The aim was to identify, among 10 films with (100) faces, a crystal whose ionisation energy is 5.061 eV to within 0.090 eV, with each candidate calculated in turn by PBE+D3(BJ) in GPAW 26.7.0. The geometries were taken from earlier relaxations performed with PBE. The following table collects the band gaps of the candidates, which are known from earlier calculations.

```
candidate        crystal structure    film  band gap (eV)
NaBiS2(100)                   Fdd2  10.2 Å           1.02
AlGa2Sb2As(100)               Imm2   8.6 Å           0.52
LiBeP(100)                  P4/nmm   7.2 Å           1.57
InCuSe2(100)                Pmn2_1   8.3 Å           0.41
Li2AgSb(100)                  Cmcm   8.1 Å           0.46
BaCdSbF(100)                P4/nmm   9.3 Å           0.83
Ga2AsP(100)                 Pmn2_1   4.0 Å           1.95
SnSiO4(100)                P-42_1m   9.1 Å           1.87
Al3AsN2(100)                  Imm2   9.9 Å           1.33
ZnSiN2(100)                 Pna2_1   7.9 Å           2.01
```

In earlier results for films with (100) faces, crystals with a larger band gap mostly had a higher ionisation energy as well, which guides the selection here.

A first calculation for BaCdSbF(100) gives 3.214 eV. As the result is too low, Ga2AsP(100) was taken next because of its larger band gap, 1.95 eV, and it gives 5.507 eV. On a linear estimate from the two most recent results, the target corresponds to a band gap near 1.73 eV. The closest remaining candidate is SnSiO4(100), at 1.87 eV. Its result is 7.384 eV. This result for SnSiO4(100) goes against the rule of thumb, moving away from the target, and so the band gap cannot be all that matters. With the result above the target, we turned to NaBiS2(100), whose band gap of 1.02 eV is smaller, and found 4.907 eV. The value lies below the target, and the next candidate, Al3AsN2(100), has a larger band gap of 1.33 eV. It yields 5.071 eV. Since this lies within the tolerance, this crystal is the one that was looked for, and five runs were needed in all.